**Adjusting share of Hf replaced by V to reach a set maximum gap near the Fermi level for HfO2 (P4_2/nmc)**

Search over the share of Hf replaced by V for HfO2 (P4_2/nmc), target maximum gap near the Fermi level 3.0 eV, tolerance 0.1 eV. Method HSE06, program unnamed. Only the following settings are open for runs: 0, 6.25, 12.5 and 25 %.

The first calculation, at 25 %, yields 2.7 eV.

The starting setting was the end of the available range, and its value was too low. The search can move in one direction only. Next: 6.25 %, giving 3.0 eV.

That meets the target 3.0 eV within tolerance. Search stopped after two runs.